Which strain along [100] under uniaxial stress gives Cd4TeSe2S (Pmm2) a volume per atom of 29.125 Å³? We accept results within 0.020 Å³. The calculations use VASP with r2SCAN. The choice is limited to -3, -1.5, 0, +1.5 and +3 %. A run at a setting in between is not possible.

We start at 0 %. The result is 29.419 Å³.

With the value too high, and knowing that stretching a crystal usually gives it more volume, we choose −3 %. This run gives 29.138 Å³.

The value matches 29.125 Å³ within the tolerance, and no further run is needed.